At which strain along [001] under uniaxial stress does the minimum direct gap of GaP (zinc blende) reach 2.16 eV, within 0.02 eV? Calculations with r2SCAN in VASP 6.6.1 should answer this. The available settings are 0, +1.5, +3 and +4.5 %, and no others.

The search begins at 0 %, with a result of 2.35 eV. We started at the end of the range, and the result came out too high. That leaves settings on one side only. Next is +1.5 %, which gives 2.26 eV. A straight line through the last two runs reaches the target at about +3.2 %. The nearest available setting is +3 %, which gives 2.15 eV. The search ends at +3 %, where 2.15 eV is close enough to 2.16 eV.